## Strain along [001] under uniaxial stress and the volume per atom of ZrTaSi2 (P2_1/m)

We seek the strain along [001] under uniaxial stress at which ZrTaSi2 (P2_1/m) has a volume per atom of 16.363 Å³, within 0.008 Å³. The answer comes from PBE calculations in CP2K 2026.2. The available settings are -2.4, -1.6, -0.8 and 0 %. No others can be used.

A first run at 0 % gives 16.463 Å³. The current result is too high. Because stretching a crystal usually gives it more volume, the search turned to -1.6 %, which gave 16.362 Å³. This meets the target of 16.363 Å³ within the tolerance. The search ends after two runs.